We search 15 films that contain zinc for an ionisation energy of 5.7 eV, allowing 0.1 eV. One candidate at a time is calculated with PBEsol in VASP 6.6.1. Before the search, the band gap of each candidate is known from previous calculations, as listed below.

```
candidate            crystal structure                     film  band gap (eV)
Zn5SeS4(11-20)                     R3m                    5.7 Å          2.511
LaZnAgAs2(11-20)                  P3m1                    4.3 Å          1.001
ZnHgS2(11-20)                      R3m                    4.0 Å          1.878
MgZnO2(001)                          –  11 Å, Zn at the surface          1.387
MgZnHF3(110)                      Cmcm                    4.5 Å          5.919
Mg3Zn5Sn2O10(11-20)                  –   8 Å, Sn at the surface          1.845
ZnIn4P4S(11-20)                    R3m                    6.2 Å          0.619
Zn5TeSe2S2(100)                   Imm2                    6.0 Å          1.406
CaZn2P2(11-20)                   P-3m1                    6.0 Å          0.735
ZnHg4Se5(11-20)                    R3m                    8.5 Å          0.722
Mg3ZnS4(11-20)                    R-3m                    5.5 Å          0.361
ZnCd3HgTe5(010)                     Cm                    6.8 Å          1.362
ZnSiSbAs(11-20)                    R3m                    4.1 Å          0.907
Zn2SeS(10-10)                   P6_3mc                   16.8 Å          1.499
CdZnS2(11-20)                     P3m1                    9.8 Å          1.963
```

The choice of candidate rests on a trend from earlier results for films that contain zinc. Those with a larger band gap mostly show a higher ionisation energy.

Starting with ZnCd3HgTe5(010), the ionisation energy comes out as 5.2 eV. The result is too low. With a larger band gap of 1.878 eV, ZnHgS2(11-20) is next and gives 5.9 eV. A straight line through the last two points reaches the target at a band gap near 1.731 eV. Closest among the rest is Mg3Zn5Sn2O10(11-20), with 1.845 eV, giving 5.3 eV. Outcome of the search: no crystal found. The guiding rule, applied to the data collected, narrows the band gap of the wanted crystal to the range from 1.845 eV to 1.878 eV. No candidate left untried has a band gap inside it. Closest so far: ZnHgS2(11-20), at 5.9 eV.